The aim is the pressure at which MgSiO3 (Cmcm) has a volume per atom of 8.102 Å³, to within 0.008 Å³. Calculations use r2SCAN in VASP. The available settings are 0, 1.5, 3 and 4.5 GPa. No other setting can be run.

Starting at 4.5 GPa, the result is 7.951 Å³.
It is known that pressure lowers the volume per atom. Because the current value is too low, the next run used 1.5 GPa and obtained 8.051 Å³.
The last two runs, joined by a straight line, point to about 0.0 GPa. At 0 GPa, the nearest available setting, the result is 8.104 Å³.
This is within the tolerance. The search is complete after three runs.